To find the strain along [0001] under uniaxial stress at which the minimum direct gap of MgZn3O4 (P3m1) comes to 2.591 eV (within 0.004 eV), I did a series of G0W0@PBE calculations with VASP. For the geometries, I used structures relaxed with PBEsol. Runs are possible at -3, -2, -1 and 0 % and at no setting in between.

I started at 0 %, which gave 2.535 eV. After the first result came back too low at an end of the range, the search could only go one way. -2 % was next in line and returned 2.594 eV. Since that falls inside the tolerance, no further runs were needed. In total it took two runs.